Here 15 crystals that contain aluminium are screened for a band gap of 1.092 eV, within 0.100 eV. The band gap of each candidate is computed separately with TPSS in VASP. The geometries used here come from an earlier relaxation with PBEsol. The candidates and their known mean atomic masses are listed below.

```
candidate           mean atomic mass (u)
Sr2VAlO6 (Fm-3m)                   34.92
Al2InAs2P (P3m1)                   58.27
AlIr (CsCl type)                  109.60
AlAgAu (R3m)                      110.61
Al4GaSb5 (R3m)                     78.65
AlIr2Si2 (P-3m1)                   93.52
AlGaAsN (Pm)                       46.41
Lu2YAlO6 (I4/m)                    56.18
AlCuO2 (P6_3/mmc)                  30.63
ScAl2InO6 (R3)                     30.97
SrTiAl2O6 (P4/mmm)                 28.54
Sc3AlO6 (R3)                       25.78
Hf4AlGe (I422)                    135.60
Al6Ga4InBSb12 (Cm)                 84.48
Al4Cu (Ccce)                       34.29
```

Earlier results for crystals that contain aluminium show that those with a higher mean atomic mass mostly have a smaller band gap. This guides the choice of candidates.

AlCuO2 is calculated first. The result is 1.998 eV. Since the result lies above the target, a crystal with a higher mean atomic mass is taken next: Lu2YAlO6, at 56.18 u, which gives 2.872 eV. The result for Lu2YAlO6 moved away from the target, against the rule of thumb. The mean atomic mass is therefore not all that counts. Since the result is too high, AlIr is chosen next for its higher mean atomic mass of 109.60 u. It yields 0.000 eV. A straight line through the last two points indicates a mean atomic mass of about 89.29 u, and AlIr2Si2, whose mean atomic mass of 93.52 u is the nearest among the rest, returns 0.000 eV. Since the result is too low, Al4GaSb5 is chosen next for its lower mean atomic mass of 78.65 u. It yields 0.808 eV. A result that is too low calls for a lower mean atomic mass. The candidate Al2InAs2P has 58.27 u. It yields 1.058 eV. This value is within the tolerance. The search thus ends after six runs with this crystal.